Our question is at what biaxial strain in the (001) plane the density of GaIn3Sb3P (Pmm2) reaches 5.238 g/cm³, allowing a tolerance of 0.004 g/cm³. To answer it, we run calculations with MACE-MPA-0 in MACE. Only 0, +0.75, +1.5 and +2.25 % are available as settings for the runs, and any answer must be chosen from among them.

The first run is made at 0 % and gives a value of 5.268 g/cm³. Since the result so far is too high and since stretching a crystal usually lowers its density, the sensible next step is +0.75 %. Running it gives 5.238 g/cm³. That result is close enough to the target, 5.238 g/cm³, and the search ends after two runs.